### A search over biaxial strain in the (010) plane for the wanted volume per atom of BaPI (Cc)

Here is the question. At which biaxial strain in the (010) plane does the volume per atom of BaPI (Cc) reach 38.01 Å³, within 0.04 Å³? We answer it with PET-OMat-S calculations in UPET. Nothing between the listed points is computed. The available settings are 0, +0.8, +1.6 and +2.4 %.

First try: 0 %. That gives 37.21 Å³.

The value came out too low. What we know is that stretching a crystal usually gives it more volume. So +0.8 % is the sensible next step. It gives 37.44 Å³.

The last two runs define a straight line. That line reaches the target around +2.78 %. So we go to +2.4 %, which gives 38.02 Å³.

This meets the target 38.01 Å³ within the tolerance. No more runs are needed.